## The biaxial strain in the (0001) plane that gives TaFeP2I2 (P-6m2) a chosen density of states near the Fermi level

The task is to find the biaxial strain in the (0001) plane that brings the density of states near the Fermi level of TaFeP2I2 (P-6m2) to 0.642 states/eV per atom, within 0.006 states/eV per atom. Each run uses PBE+D3(BJ) in VASP. Runs are possible at -1.6, -0.8, 0, +0.8 and +1.6 % only.

At -0.8 %, the first calculation gives 0.574 states/eV per atom.
This is below the target. One run does not show which way to move, so a second run follows at -1.6 %. It gives 0.551 states/eV per atom.
By a linear estimate from the last two runs, the target lies at about +1.57 %. At the nearest setting, +1.6 %, the result is 0.672 states/eV per atom.
The last two runs, joined by a straight line, point to about +0.81 %. The search takes +0.8 %, the nearest available, and obtains 0.639 states/eV per atom.
This meets the target of 0.642 states/eV per atom within the tolerance, so no further run follows.